Out of 12 crystals that contain scandium, the goal is one with a bulk modulus of 53.43 GPa, within 6.00 GPa. Candidates are calculated one after another with PET-OMat-S in UPET.

Previous calculations have already provided the formation energy of all candidates, as shown here:

```
candidate  structure  formation energy (eV/atom)
ScIn3B3          R3m                      0.4524
ScGaB2N4       P-42m                     −0.6298
Sc2Al2Sn      P4/mbm                     −0.4316
Sc3HfRu8         R3m                     −0.3392
BaScSiH        P-6m2                     −0.4397
Y4Sc3GaN8       P2/m                     −1.5647
Sc2Pd2Pb      P4/mbm                     −0.7653
YSc4Al2N7         Cm                     −1.6228
Sc3TiN4        Pm-3m                     −1.9048
Sc5InN6         C2/m                     −1.5836
Sc3B5P8           Pm                     −0.4012
Sc2HfN3        P-3m1                     −1.9849
```

Among crystals that contain scandium, a higher formation energy has mostly gone together with a lower bulk modulus in earlier results, and we can use that to pick candidates.

The calculation for Sc5InN6, the first candidate, gives 187.27 GPa.

To bring the value down, the next candidate needs a higher formation energy. That is Sc3B5P8, with −0.4012 eV/atom, which gives 66.93 GPa.

The linear estimate through the last two runs is a formation energy near −0.2686 eV/atom. The best match left is Sc3HfRu8, with −0.3392 eV/atom, giving 199.52 GPa.

So Sc3HfRu8 didn't follow the trend. Its result is further off, and the formation energy is evidently not all that counts. We are above the target, so I chose ScIn3B3, which has a higher formation energy (0.4524 eV/atom). The calculation gives 57.62 GPa.

So this crystal is the one, found after four runs.